Which of 11 sulfur-doped crystals that contain selenium has a maximum gap near the Fermi level of 0.60 eV, within 0.02 eV? We calculated the maximum gap near the Fermi level with PBE+D3(BJ) in GPAW, one candidate at a time. The candidates and their distance to the site's neighbours, taken from earlier calculations, are given below.

| candidate | crystal structure | defect | mean distance to neighbours (Å) |
|---|---|---|---|
| SnSe2 | CdI2 type | S-doped, cell of 27 atoms | 2.6137 |
| WSe2 | P6_3/mmc | S-doped, cell of 24 atoms | 2.4116 |
| Ga2In2TeSe3 | P3m1 | S-doped, cell of 32 atoms | 2.5444 |
| InSe | P6_3/mmc | S-doped, cell of 32 atoms | 2.5514 |
| WMo2Se6 | Cm | S-doped, cell of 27 atoms | 2.4084 |
| WMo3TeSe7 | Cm | S-doped, cell of 24 atoms | 2.4094 |
| Al2Se2BrCl | Pmm2 | S-doped, −1.2% biaxial strain in the (001) plane, cell of 24 atoms | 2.2308 |
| Ga3InSe4 | P3m1 | S-doped, cell of 32 atoms | 2.4004 |
| Ga2TeSe | P-6m2 | S-doped, cell of 32 atoms | 2.3902 |
| As2Se3 | C2/m | S-doped, cell of 30 atoms | 2.5066 |
| WMoSe4 | Pmma | S-doped, cell of 24 atoms | 2.4058 |

Among sulfur-doped crystals that contain selenium, a larger distance to the site's neighbours mostly goes with a smaller maximum gap near the Fermi level, according to earlier results. This trend guided the search. S-doped Al2Se2BrCl was calculated first. It gives 1.15 eV. The result exceeds the target. S-doped WSe2, with its larger distance to the site's neighbours of 2.4116 Å, gives 0.86 eV. A straight line through the last two results points to a distance to the site's neighbours near 2.5737 Å. The nearest candidate left is S-doped InSe (2.5514 Å), and it gives 0.46 eV. A linear estimate places the target near a distance to the site's neighbours of 2.5025 Å. The closest remaining candidate is S-doped As2Se3, with 2.5066 Å, which gives 0.59 eV. This crystal meets the target of 0.60 eV, and the search ends.